Finding a target effective hole mass among crystals of space group Cm

This part of the data set asks which of 10 crystals of space group Cm has an effective hole mass of 0.34 mₑ, within 0.03 mₑ. The effective hole mass is calculated for one candidate at a time with LDA in VASP 6.6.1. The geometries were not relaxed with the method used for the values here, but with r2SCAN+D3(BJ).

The following table collects the band gap of the candidates, as found in earlier calculations.

| candidate | band gap (eV) |
|---|---|
| Al8Se5S3 | 1.1 |
| Mo2TeS3 | 0.7 |
| BiSbTe2Se | 0.4 |
| In8Se5S3 | 0.4 |
| WMo2Te3Se3 | 0.7 |
| Zr2Se3S | 0.3 |
| In3TeSeS | 0.4 |
| Ga4TeSe3 | 0.5 |
| Sn2SeS3 | 0.6 |
| NbReMoS6 | 0.5 |

The choice of candidates is guided by earlier results for crystals of space group Cm. In these, a larger band gap has mostly come with a larger effective hole mass.

The search begins with WMo2Te3Se3, which gives 1.32 mₑ. The last result is too high, so a crystal with a smaller band gap is next: Zr2Se3S, whose band gap is 0.3 eV. It gives 0.33 mₑ. With this result the search is complete. It took two runs in total.